At which biaxial strain in the (0001) plane does the in-plane stress of W2MoS6 (P3m1) reach 4.0 GPa, within 0.8 GPa? We answer this with a series of rVV10 calculations in the unnamed code. Only the settings -3, -1.5, +1.5 and +3 % were available for the calculations, and any answer must be drawn from them.

The search opens with a run at -1.5 %, which gives -4.2 GPa. The value so far was too low. Because more stretching needs more tensile stress, the next run used +3 %, which gave 7.2 GPa. Drawing a straight line through the last two results places the target near +1.7 %. The run at +1.5 %, the nearest possible setting, gives 3.8 GPa. This lies within the tolerance, so the search ends here.

Each run described in this section appears in the table below, arranged in the order in which it was made.

| strain (%) | in-plane stress (GPa) |
|---|---|
| -1.5 | -4.2 |
| 3 | 7.2 |
| 1.5 | 3.8 |